To find which of 10 crystals of space group Imm2 reaches a mean nearest-neighbour distance of 2.62 Å (within 0.02 Å), I ran PBE in CP2K 2026.2 on one candidate after another.

I started from the mean atomic mass, which is known for all candidates:

| candidate | mean atomic mass (u) |
|---|---|
| GeSb2Te2S2 | 90.8 |
| TaMoC2 | 75.2 |
| SiGe5Sn4 | 86.6 |
| SrCaTi2O6 | 31.9 |
| PtGe3Se2S2 | 79.4 |
| Ba2Si3 | 71.8 |
| SnBi2Se2S | 121.1 |
| Si2GeSn3 | 80.8 |
| YScGaN3 | 40.9 |
| Ta2GeTe | 140.5 |

Among crystals of space group Imm2, a higher mean atomic mass has mostly gone with a larger mean nearest-neighbour distance in earlier results. I relied on that when picking candidates.

For Ta2GeTe, my first candidate, the mean nearest-neighbour distance is 2.69 Å.

Since the value is too high, the next choice is GeSb2Te2S2, whose mean atomic mass is lower at 90.8 u. The result is 2.65 Å.

Linearly, the last two results point to a mean atomic mass of about 53.5 u. The nearest remaining crystal is YScGaN3 with 40.9 u. It comes out at 2.22 Å.

A straight line through the last two results puts the target at a mean atomic mass of about 87.3 u. Of the candidates left, SiGe5Sn4 comes nearest with 86.6 u, and it gives 2.61 Å.

So this crystal is the answer, after four runs.